We determine the pressure at which the density of states near the Fermi level of CdO (CsCl type) reaches 0.206 states/eV per atom within 0.004 states/eV per atom, using r2SCAN calculations in VASP. Calculations are available only at the following settings: 0, 3, 6 and 12 GPa.

Starting at 0 GPa, the calculation returns 0.286 states/eV per atom. An extreme setting was tried first. Its result was too high, which leaves only the settings on one side of it. Of these, 3 GPa is run next and gives 0.260 states/eV per atom.

From a straight line through the last two runs, the target lies at about 9.2 GPa. The run at 12 GPa, the closest available setting, gives 0.204 states/eV per atom. This agrees with the target within the tolerance. The search ends after three runs.